For ZrTiSi4 (Amm2), the thickness of a film with (010) faces is sought at which the density of states near the Fermi level equals 0.649 states/eV per atom within a tolerance of 0.020 states/eV per atom. The density of states near the Fermi level is calculated with PBEsol using the unnamed plane-wave code. Calculations are available only at 3.6, 5.4, 7.2 and 9 Å.

The search begins at 3.6 Å, where the result is 0.945 states/eV per atom. A value that is too high at the very edge of the range leaves only one direction open. Accordingly, 7.2 Å is tried next, with a result of 0.654 states/eV per atom. This satisfies the tolerance. The search therefore ends, having required two runs in total.